**The maximum zone-centre phonon frequency without LO shift across crystals that contain bismuth and the search for a target value**

We ask which of 12 crystals that contain bismuth has a maximum zone-centre phonon frequency without LO shift of 179.9 cm⁻¹, within 20.0 cm⁻¹, and calculate the maximum zone-centre phonon frequency without LO shift one candidate at a time with SevenNet-0+D3(BJ) in SevenNet. For every candidate, we know the mean atomic mass in advance, as the table shows.

\begin{tabular}{lrr}
\hline
candidate & structure & mean atomic mass (u) \\
\hline
Bi3SbTe4S2 & Cm & 132 \\
Sr2NbBiO6 & Amm2 & 57 \\
BiSbTeSe2 & P2/m & 123 \\
Sc3BiO6 & R3 & 44 \\
Bi3AsO7 & P-1 & 74 \\
LiBiO3 & R-3c & 53 \\
Ga2InBiO6 & P-3m1 & 56 \\
LaGa2BiO6 & R3 & 58 \\
BiSb3Te3S3 & Cm & 105 \\
ScPb2BiO6 & Amm2 & 76 \\
LaScBi2O6 & R3 & 70 \\
PrBiSe2Cl2 & P4mm & 96 \\
\hline
\end{tabular}

Earlier work on crystals that contain bismuth shows the maximum zone-centre phonon frequency without LO shift mostly falling as the mean atomic mass rises, so candidates with a higher mean atomic mass are expected to have a lower maximum zone-centre phonon frequency without LO shift. Our first calculation, on BiSb3Te3S3, returns 232.2 cm⁻¹. Too high. The next candidate, BiSbTeSe2, has a higher mean atomic mass (123 u) and yields 173.6 cm⁻¹. This crystal meets 179.9 cm⁻¹, and the search concludes.